Which of 10 films that contain strontium has a density of states near the Fermi level of 0.552 states/eV per atom, within 0.030 states/eV per atom? To answer this, the density of states near the Fermi level was calculated for one candidate at a time with PBE in VASP.

For reference, the table below lists the mean nearest-neighbour distance of all candidates, taken from earlier calculations.

```
candidate         crystal structure                    film  mean nearest-neighbour distance (Å)
BaSrMg2(010)                      –  8 Å, Ba at the surface                                 3.29
BaSr2LaMg4(010)                   –  8 Å, La at the surface                                 3.35
SrSi(100)                      Cmcm                   7.2 Å                                 2.86
RbBaSr2Mg4(010)                   –  8 Å, Rb at the surface                                 3.32
Sr2CrO4(001)                 I4/mmm                   6.4 Å                                 2.14
SrZnAlSi2(11-20)               P3m1                   8.3 Å                                 2.61
SrMg(110)                 CsCl type                   8.9 Å                                 3.56
SrAg2(110)                        –  8 Å, Ag at the surface                                 2.96
SrCoNiAs2(100)                I-4m2                   6.0 Å                                 2.46
Sr2VO4(001)                  I4/mmm                  12.8 Å                                 2.13
```

Among films that contain strontium, a larger mean nearest-neighbour distance has mostly gone with a higher density of states near the Fermi level in earlier results, and the choice of candidates follows this trend.

First in line is SrSi(100), yielding 0.766 states/eV per atom. Too high. A crystal with a smaller mean nearest-neighbour distance is chosen, SrCoNiAs2(100) (2.46 Å), and gives 0.520 states/eV per atom. Joining the last two results by a straight line gives an estimated mean nearest-neighbour distance of about 2.51 Å, and SrZnAlSi2(11-20), with 2.61 Å, is the closest candidate left. Its result is 0.564 states/eV per atom. This crystal is therefore the one sought, and the search ends here.